Biaxial strain in the (0001) plane needed for a target volume per atom in LaAlO3 (R-3c)

The question is which biaxial strain in the (0001) plane brings the volume per atom of LaAlO3 (R-3c) to 10.27 Å³, within 0.04 Å³. It is answered with SG4 in VASP. Values are available at -4.5, -3, -1.5 and 0 %. Other settings have no entries.

At 0 %, the first run gives 10.75 Å³. The value so far is too high. Since stretching a crystal usually gives it more volume, the next run uses -3 %. It gives 10.27 Å³. This is close enough to 10.27 Å³. The search is complete.